A mean nearest-neighbour distance of 2.8197 Å, within 0.0050 Å, is targeted for Mn3CdTe4 (P-3m1) by varying the pressure. All runs were made in VASP with PBE. Runs can only be performed at the following settings: 0, 1.5, 3, 4.5 and 6 GPa.

The first run, at 0 GPa, gives 2.9116 Å. The value so far is too high. Since pressure usually brings the atoms closer together, the next run uses 3 GPa, which gives 2.8559 Å. From a straight line through the two most recent results, the target should be met near 4.9 GPa. The run was made at 4.5 GPa, the nearest possible setting, giving 2.8305 Å. The direction was correct but the step was too short. At 6 GPa, further along, 2.8064 Å is obtained. Between the adjacent settings 4.5 GPa and 6 GPa, the result passes through the target of 2.8197 Å, but both values miss it by more than the tolerance. The best available setting is therefore 4.5 GPa, with 2.8305 Å. A linear estimate puts the crossing at about 5.2 GPa.